Calculations with PBE+D3(BJ) in VASP, made one candidate at a time, are used to find which of 13 films with (11-20) faces reaches an electron affinity of 3.74 eV, within 0.05 eV. Each structure had first been relaxed with PBE, a separate method from that used for the calculations themselves. Here are the candidates alongside their band gap, as found in earlier calculations.

| candidate | crystal structure | film | band gap (eV) |
|---|---|---|---|
| InBP2(11-20) | P3m1 | 3.7 Å | 0.917 |
| Si3C(11-20) | P3m1 | 3.4 Å | 0.156 |
| MgCdS2(11-20) | P3m1 | 4.1 Å | 2.917 |
| ZnHgSe2(11-20) | R3m | 8.5 Å | 1.030 |
| Al4AsP3(11-20) | R3m | 7.9 Å | 1.329 |
| ZnAlInO4(11-20) | R3m | 8.2 Å | 1.635 |
| AlIn2SbAs2(11-20) | P3m1 | 6.6 Å | 0.515 |
| Sr2ClF3(11-20) | R3m | 8.3 Å | 4.987 |
| ZnHgBiBr(11-20) | P3m1 | 9.4 Å | 0.485 |
| Al5As2P3(11-20) | R3m | 7.9 Å | 1.281 |
| GaInSb2(11-20) | R3m | 11.4 Å | 0.456 |
| Al2AsP(11-20) | R3m | 4.0 Å | 2.098 |
| Cs2GaAgCl6(11-20) | P-3m1 | 14.8 Å | 2.289 |

Among films with (11-20) faces, a larger band gap has usually gone together with a smaller electron affinity. That pattern steers the search.

Beginning with MgCdS2(11-20), we obtain an electron affinity of 3.52 eV. The last result is too low. Going to a smaller band gap means Cs2GaAgCl6(11-20), with 2.289 eV, and its result is 3.34 eV. Contrary to the rule of thumb, Cs2GaAgCl6(11-20) takes us further from the target, a reminder that the band gap is not the whole story. We carry on. To bring the value up, the next choice has a smaller band gap: ZnAlInO4(11-20), at 1.635 eV, giving 4.42 eV. A linear estimate from the two latest results places the target at about 2.047 eV in band gap. Al2AsP(11-20), at 2.098 eV, is the closest remaining candidate, giving 3.73 eV. This is the crystal being sought, so the search ends here.